# Searching crystals of two elements for a given volume per atom

The aim is to find, among 11 crystals of two elements, a crystal with a volume per atom of 16.0 Å³ within 1.0 Å³. Candidates are calculated one after another with PBE in the unnamed code.

The table below lists the mean atomic mass of each candidate, which is already known.

```
candidate,structure,mean atomic mass (u)
B2N,Pn-3m,11.88
Ba2F3,R-3c,66.33
GaN,Pm-3n,41.87
Be3Te4,P-6m2,76.78
CsMg3,Cu3Au type,51.46
PtSe2,P6/mmm,117.67
Ti4B,Im-3m,40.46
Ni2Si,Pnma,48.49
RbPd,WC type,95.94
Zr3H,P3m1,68.67
Ga3H,Fm-3m,52.54
```

Earlier results for crystals of two elements show that those with a higher mean atomic mass mostly have a larger volume per atom. This guides the choice of candidates.

Calculating Be3Te4 first gives a volume per atom of 39.0 Å³. This is too high, so a crystal with a lower mean atomic mass is tried next: B2N, whose mean atomic mass is 11.88 u. It gives 7.4 Å³. Next comes Ti4B, whose mean atomic mass of 40.46 u is closest to the linear estimate of 29.54 u. Its result is 15.8 Å³. This crystal meets the target within the tolerance, which ends the search after three runs.